Goal: which of 9 crystals that contain palladium has a maximum zone-centre phonon frequency without LO shift of 116 cm⁻¹, within 8 cm⁻¹? Maximum zone-centre phonon frequency without LO shift calculated one candidate at a time, with MACE-MPA-0 in MACE.

The table lists the mean nearest-neighbour distance for each candidate. These values come from earlier calculations.

```
candidate      structure  mean nearest-neighbour distance (Å)
Co5Pd3Si8             Cm                                2.295
PdPtS2             P-3m1                                2.533
LaGaInPd            Cmmm                                2.782
CoNi2PdSi8            Cm                                2.339
MnNi6Pd5          P4/mmm                                2.595
NiPd5Ge3            Amm2                                2.478
YPdSn       half-Heusler                                2.900
LaPdSn      half-Heusler                                2.998
NiPd                C2/m                                2.546
```

Among crystals that contain palladium, earlier results link a larger mean nearest-neighbour distance to a lower maximum zone-centre phonon frequency without LO shift in most cases. The choice follows this.

1. First candidate: NiPd. Maximum zone-centre phonon frequency without LO shift: 241 cm⁻¹.
2. Too high. Next comes YPdSn, whose mean nearest-neighbour distance is larger at 2.900 Å. Its result is 137 cm⁻¹.
3. Linear estimate for mean nearest-neighbour distance: 2.971 Å. LaPdSn is closest among those left, with 2.998 Å. Value 111 cm⁻¹.

This is the crystal we were looking for. The search ends.